# Among crystals that contain selenium: a crystal with a specified minimum direct gap

Target: a minimum direct gap of 2.331 eV, within 0.100 eV, among 12 crystals that contain selenium. Each candidate is calculated in turn using TASK in GPAW. The crystal structures had been relaxed beforehand with r2SCAN.

The mean atomic mass of each candidate is already known and is listed below.

\begin{tabular}{lrr}
\hline
candidate & structure & mean atomic mass (u) \\
\hline
SnPb2Te2Se & P-3m1 & 144.55 \\
Zn6Te3Se2S & P3m1 & 80.42 \\
Sc2GeTe2Se2 & I-4m2 & 82.24 \\
BaZrSe3 & cubic perovskite & 93.09 \\
ZnHgSe2 & Pmn2\_1 & 105.98 \\
Mg2TeSe & P3m1 & 63.80 \\
Zn3CdSe4 & Pmm2 & 78.05 \\
K2Se & antifluorite & 52.39 \\
MgPbSeS & Pmm2 & 85.63 \\
CdHg2Se2S & Imm2 & 117.27 \\
Zn2HgSe2S & Imm2 & 86.89 \\
Ga2Se3 & Cc & 75.27 \\
\hline
\end{tabular}

For crystals that contain selenium, earlier data link a higher mean atomic mass to a smaller minimum direct gap in most cases, and this steers the selection.

The search starts with Mg2TeSe, which gives 4.080 eV. As the value is above the target, BaZrSe3 is chosen next for its higher mean atomic mass of 93.09 u. It yields 1.276 eV. Drawing a straight line through the last two points gives a mean atomic mass of roughly 82.07 u. Nearest among the rest is Sc2GeTe2Se2 (82.24 u), yielding 1.280 eV. Below target. Next is Ga2Se3, whose mean atomic mass is lower, at 75.27 u. It returns 2.364 eV. Close enough to 2.331 eV, so this crystal is the one looked for.